Among 10 crystals of three elements, a crystal with a maximum zone-centre phonon frequency without LO shift of 369.2 cm⁻¹, within 20.0 cm⁻¹, was sought. The maximum zone-centre phonon frequency without LO shift was calculated for one candidate at a time with PET-OMat-S in UPET 0.3.1.

Earlier calculations give the following values of the volume per atom for the candidates.

```
candidate  structure  volume per atom (Å³)
Fe2CoAu         Pmmm                 13.25
Al2NiAg          R3m                 15.00
YGa2N3          P3m1                 13.92
MnCdTe2          R3m                 34.11
InCu2Ag        P-3m1                 16.58
HfNb4C3     P6_3/mmc                 13.92
YTiGa         P4/nmm                 21.77
CuPtGe2         Pnnm                 16.76
LaRu2Si2      I4/mmm                 17.96
RbNbN2          R-3m                 14.97
```

The choice of candidates relied on earlier results for crystals of three elements, in which the maximum zone-centre phonon frequency without LO shift is mostly lower where the volume per atom is larger.

First, RbNbN2 was calculated. The result is 617.8 cm⁻¹. Too high. Moving to a larger volume per atom, the next candidate is LaRu2Si2 (17.96 Å³), which yields 381.7 cm⁻¹. This crystal is the one sought, and the search ends after two runs.